At which pressure does the density of TiPbS3 (cubic perovskite) come to 6.0 g/cm³? The tolerance is 0.1 g/cm³. Runs are done with PBEsol in Quantum ESPRESSO. The available settings are 0, 1.5, 3 and 6 GPa. No others can be run.

Run 1, at 0 GPa: 5.6 g/cm³.

Pressure raises the density. The value so far is too low. So 3 GPa is tried next. It gives 5.8 g/cm³.

By a straight line through the last two results, the target lies near 6.0 GPa. 6 GPa is the closest setting available. It yields 6.0 g/cm³.

The target was 6.0 g/cm³. This result is within the tolerance. No further runs are needed.